The following question is considered: at which pressure is a width of the top valence band of 3.25 eV obtained for BeSe (zinc blende), within 0.02 eV? It is answered by calculations with PBE in the unnamed plane-wave code. The settings open to calculation are restricted to -2, -1, 0, 0.9, 2.1, 3, 4.5, 7, 9, 15, 22.5, 30, 50 and 75 GPa.

At 15 GPa, the first run yields 3.96 eV. The result lies above the target, and one run does not indicate the direction of change. A second run is therefore made at 0.9 GPa, giving 3.25 eV. The target of 3.25 eV is reached at 0.9 GPa, where 3.25 eV is found, and the search is concluded after two runs.